The task is to find, among 12 crystals that contain aluminium, one with a transverse speed of sound of 3.940 km/s within 0.060 km/s. The transverse speed of sound is calculated with MACE-MPA-0+D3(BJ) in MACE 0.3.16, candidate by candidate.

Earlier calculations give the following mean nearest-neighbour distance for the candidates:

| candidate | structure | mean nearest-neighbour distance (Å) |
|---|---|---|
| Al3Ga2InAs4P2 | P1 | 2.408 |
| Al2GeO5 | Pnma | 1.765 |
| AlInO3 | R-3c | 1.949 |
| LaLu5ScAlO12 | Cm | 2.034 |
| AlGa2InO6 | Cm | 1.880 |
| AlGa2InSbP3 | Pm | 2.418 |
| AlGa5Sb2As4 | P1 | 2.489 |
| AlGa3In2Sb2As4 | Cm | 2.523 |
| AlInO3 | R-3 | 1.937 |
| AlFeBi2O6 | R3 | 2.021 |
| InAlN2 | P3m1 | 1.948 |
| AlGa4InN6 | Cm | 1.936 |

Earlier results for crystals that contain aluminium show that those with a larger mean nearest-neighbour distance mostly have a lower transverse speed of sound. This guides the choice.

The first calculation, for AlGa2InSbP3, gives 2.568 km/s.

The value falls short, so we choose a smaller mean nearest-neighbour distance. AlGa4InN6, with 1.936 Å, gives 4.025 km/s.

A linear estimate from the last two results places the target near a mean nearest-neighbour distance of 1.964 Å. The closest remaining candidate is AlInO3 (R-3c), at 1.949 Å, which gives 2.992 km/s.

This is too low, so next is a crystal with a smaller mean nearest-neighbour distance: AlInO3 (R-3), with 1.937 Å. It gives 3.923 km/s.

This crystal is therefore the one looked for. Search complete after four runs.